The task: find one of 9 crystals that contain thallium whose mean nearest-neighbour distance is 2.9109 Å, within 0.0200 Å. We calculate candidates one by one with PET-MAD-S 1.6 in UPET 0.3.1. The mean atomic mass of every candidate is already known. The table lists it.

```
candidate      structure  mean atomic mass (u)
TlF            CsCl type                 111.7
Tl3SbTe3             R3m                 159.7
Na4TlBrF4           R-3m                  45.2
Na4TlBrCl4          R-3m                  51.8
CaTlBi      half-Heusler                 151.1
LiTlGeF6           F-43m                  44.2
TlAuPd2            Pm-3m                 153.5
Tl2HgBiF6          Fm-3m                  93.2
TlAuP2               R3m                 115.8
```

Earlier data on crystals that contain thallium show a trend. Those with a higher mean atomic mass mostly also have a larger mean nearest-neighbour distance. We let this trend guide the search.

We start with Tl3SbTe3. The result is 3.0522 Å. We need a lower value, so we move to a lower mean atomic mass. CaTlBi has 151.1 u and gives 3.2395 Å. The result for CaTlBi moves away from the target. This goes against the rule of thumb. So the mean atomic mass is not all that counts. The search goes on. We need a lower value, so we move to a lower mean atomic mass. TlF has 111.7 u and gives 2.9059 Å. This is the crystal we are looking for, so the search ends.